We search 13 crystals that contain aluminium for a formation energy of -0.808 eV/atom within 0.100 eV/atom. The formation energy of each candidate is calculated separately with SevenNet-l3i5 in SevenNet 0.13.0. We list the volume per atom of the candidates in the table below. The values are taken from earlier calculations.

| candidate | structure | volume per atom (Å³) |
|---|---|---|
| AlGaIn2Se6 | R3 | 24.215 |
| ScAl2InO6 | P-3m1 | 10.914 |
| Al4CoNiPt2 | Pm | 13.460 |
| AlCuPt2 | I-4m2 | 14.412 |
| LaAl2BO6 | R32 | 10.027 |
| Al5CuRu | P-6m2 | 14.970 |
| BaAl2SnO6 | I-42m | 11.278 |
| AlInAs2 | P-3m1 | 21.719 |
| Nb3AlPtMo3 | R3 | 16.607 |
| Al2Sb4As3P3 | P3m1 | 29.858 |
| AlSn2BiO6 | Fm-3m | 13.130 |
| TiAl3O6 | R3 | 9.280 |
| CaAl2C2 | P-3m1 | 13.235 |

Earlier results for crystals that contain aluminium show that those with a larger volume per atom mostly have a higher formation energy. This guides the choice among the candidates.

The search starts with AlInAs2, which gives -0.152 eV/atom. This result is too high, so the next candidate should have a smaller volume per atom. It is Nb3AlPtMo3, with a volume per atom of 16.607 Å³, and gives -0.310 eV/atom. The result is above the target. A smaller volume per atom is chosen next: Al4CoNiPt2, with 13.460 Å³, which gives -0.813 eV/atom. The result agrees with the target of -0.808 eV/atom within the tolerance. This crystal is the one looked for.